### Screening crystals of space group P-6m2 for a target transverse speed of sound

Among 10 crystals of space group P-6m2, one with a transverse speed of sound of 4.183 km/s within 0.090 km/s is sought. PET-MAD-S 1.6 calculations in UPET 0.3.1, one candidate at a time. Known mean atomic mass of each candidate:

```
candidate  mean atomic mass (u)
V2SeS                     53.23
Zr6AlSiC4                 54.20
Nb2SeS                    74.21
ZrHf2NbN4                 74.64
Ta2SeS                   118.23
Ba3SeS2                   92.51
HfVN2                     64.36
Lu4AsPSe3                115.85
ZnCdPF                    56.94
Na6BiSb                   58.59
```

Earlier results for crystals of space group P-6m2 show that a higher mean atomic mass mostly goes with a lower transverse speed of sound. This guides the choice of candidates.

Lu4AsPSe3 first. Its transverse speed of sound comes out as 1.639 km/s.

Since the result falls short, the next pick has a lower mean atomic mass: Zr6AlSiC4 at 54.20 u, yielding 4.163 km/s.

Match found after two runs: this crystal meets 4.183 km/s within tolerance.